### Choosing the biaxial strain in its plane for a target minimum direct gap in GaInSe2 (single layer)

We want to know at what biaxial strain in its plane the minimum direct gap of GaInSe2 (single layer) comes to 1.36 eV, give or take 0.02 eV. To find out, we run PBE in VASP 6.6.1. The available settings are -1.5, -0.75, 0, +0.75 and +1.5 %. Nothing in between can be computed.

Our starting point is 0 %, with a result of 1.47 eV. Since the value is too high and one run gives no direction, we try +1.5 % next, which gives 1.23 eV. The linear estimate from the last two runs is about +0.69 %. At +0.75 %, the nearest available setting, we get 1.35 eV. That is close enough to 1.36 eV, and the search ends after three runs.